# Tuning the band gap of NaCdSb (Pnma) by thickness of a film with (010) faces

At what thickness of a film with (010) faces would the band gap of NaCdSb (Pnma) reach 0.18 eV, within 0.02 eV? Calculations with LDA in VASP 6.6.1 were used to find out. Before these calculations, the crystal structures had been relaxed with r2SCAN. Only a fixed set of settings was available for the simulations: 4.7, 7.1, 9.4 and 11.8 Å.

The initial run was made at 7.1 Å and gave 0.40 eV.
The value was above the target, but one run gave no direction, so the next was made at 9.4 Å, giving 0.24 eV.
The result moved toward the target without reaching it, so the search continued to 11.8 Å, which gave 0.19 eV.
This matched 0.18 eV closely enough, and the search was complete.